# Selection of a crystal with a prescribed band gap from crystals of space group R3m

The question considered is which of 10 crystals of space group R3m reaches a band gap of 0.94 eV, with a tolerance of 0.08 eV. The band gap is computed candidate by candidate, with HSEsol in the unnamed code. Prior to these calculations, all structures had been relaxed using PBE.

The following table gives the known mean atomic mass for all candidates.

```
candidate	mean atomic mass (u)
V2MnCoAs2	60.9
Al2Ga2AsP3	45.2
GaCuO2	41.3
Al2AsP	40.0
YSc3GaN5	36.4
GaInSb2	107.0
NbAu3Se3S	119.1
AlInO3	38.0
In2SbP	95.6
YSc2Ga2N5	38.8
```

Among crystals of space group R3m, a higher mean atomic mass has mostly gone with a smaller band gap in earlier results, and the search uses this as a guide. For YSc2Ga2N5, the first crystal calculated, the band gap is 1.86 eV. To bring the result down, a crystal with a higher mean atomic mass is chosen, namely V2MnCoAs2 at 60.9 u, and it yields 1.12 eV. As the result exceeds the target, the next candidate should have a higher mean atomic mass. In2SbP, with 95.6 u, yields 0.00 eV. After three runs, the search is complete and has not found the wanted crystal. The interval from 60.9 u to 95.6 u is where its mean atomic mass is expected to lie, judging by the results so far and the search rule, yet no remaining candidate falls inside it. The value closest to the aim of 0.94 eV was 1.12 eV, obtained for V2MnCoAs2.